Formation energy among crystals that contain tungsten

For 15 crystals that contain tungsten, the formation energy is not yet known. The crystal that reaches −0.5463 eV/atom, within 0.0400 eV/atom, is located by calculating the candidates successively with AM05 in VASP. Known in advance for all candidates is the mean atomic mass, as listed here:

```
candidate  structure  mean atomic mass (u)
W2Ge          I4/mcm                   147
Ga12W           Im-3                    79
AlCu2W        P4/mmm                    84
Ta3W5           Pmmm                   183
Ti3W5            R32                   133
WMo             Cmmm                   140
Ba2MgWSe6      Fm-3m                    96
TaWMo2P4        Amm2                    85
ZrTiWSi6          P2                    55
WMoSi4            P2                    65
W2MoSi6         C222                    70
W5Mo3            R32                   151
W2C             Pbcn                   127
WMo        CsCl type                   140
WPb2          P6_222                   199
```

For crystals that contain tungsten, previous results indicate that the formation energy is mostly higher where the mean atomic mass is higher. The choice of the next candidate is based on this trend. The first calculation concerns ZrTiWSi6, and the result is −0.6149 eV/atom. The value lies below the target. The search therefore turns to WMoSi4, whose mean atomic mass of 65 u is higher, and obtains −0.5410 eV/atom. The search thus ends with this crystal, whose value matches the target of −0.5463 eV/atom within the tolerance.